The aim is to find the biaxial strain in the (001) plane at which the volume per atom of HfN (rock salt) reaches 11.33 Å³, within 0.01 Å³. Calculations with LDA in GPAW 26.7.0 answer this. Runs were possible only at the settings 0, +0.5, +1 and +1.5 %.

The starting point is +1.5 %. It gives 11.42 Å³. The result so far is too high. It is known that stretching a crystal usually gives it more volume. The next run therefore uses +1 %. It gives 11.33 Å³. The tolerance is met, and the search stops after two runs.